# Exercise: a search through crystals of three elements for a chosen band gap

The task is to find, among 12 crystals of three elements, a crystal whose band gap is 1.017 eV within 0.100 eV. We use mBJ in VASP and calculate one candidate after the other. For the geometry, we used structures that had already been relaxed with PBEsol.

For every candidate, the mean atomic mass is known in advance. Here are the values:

| candidate | mean atomic mass (u) |
|---|---|
| Al3GaSb4 (Pm) | 79.7 |
| YAl2N3 (Immm) | 30.8 |
| B8PN7 (P3m1) | 13.5 |
| TiSnO4 (I4_1/amd) | 38.4 |
| Al5BN6 (P3m1) | 19.1 |
| ZrGeO4 (I4_1/a) | 38.0 |
| ScAlN2 (R-3m) | 25.0 |
| GaB3As4 (P-43m) | 50.2 |
| CaAgP (P-62m) | 59.6 |
| InAsO4 (I4_1/a) | 42.3 |
| LiAuS2 (Pnnm) | 67.0 |
| ZrTiO4 (I-4m2) | 33.8 |

To choose the next candidate, we use a trend seen in earlier results for crystals of three elements: those with a higher mean atomic mass mostly have a smaller band gap.

We start with CaAgP. Its band gap is 0.202 eV. The result is below the target. We therefore pick a crystal with a lower mean atomic mass, GaB3As4 (50.2 u), and get 0.976 eV. This lies within the tolerance of the target, so we have found our crystal.